This search looked for a crystal among 9 films that contain selenium whose surface energy was 0.22 J/m² to within 0.03 J/m². Each candidate was calculated separately with LDA in GPAW. The following values of mean nearest-neighbour distance, one per candidate, came from earlier calculations.

| candidate | crystal structure | film | mean nearest-neighbour distance (Å) |
|---|---|---|---|
| Pb3TeSeS(11-20) | P3m1 | 4.3 Å | 2.7574 |
| GaCu2BSe4(100) | I-4 | 10.7 Å | 2.1457 |
| SnPb2TeSe2(110) | I4/mmm | 12.2 Å | 2.8647 |
| Sc2GeTe2Se2(100) | Imm2 | 8.3 Å | 2.6340 |
| K2Se(111) | antifluorite | 17.2 Å | 3.2181 |
| Bi2Se3(100) | Pnma | 5.8 Å | 2.7259 |
| TaPbSe2(11-20) | P-6m2 | 6.8 Å | 2.6045 |
| Cd3Te2Se(11-20) | P3m1 | 4.5 Å | 2.6183 |
| MnSe(001) | rock salt | 10.2 Å | 2.4882 |

Among films that contain selenium, a larger mean nearest-neighbour distance had mostly gone with a lower surface energy in earlier results, and the choice was guided by this.

The first candidate was Cd3Te2Se(11-20), with a surface energy of 0.32 J/m². Being too high, the value called for a crystal with a larger mean nearest-neighbour distance. Bi2Se3(100), at 2.7259 Å, was chosen and gave 0.23 J/m². This crystal was within the tolerance of the target, and the search ended after two runs.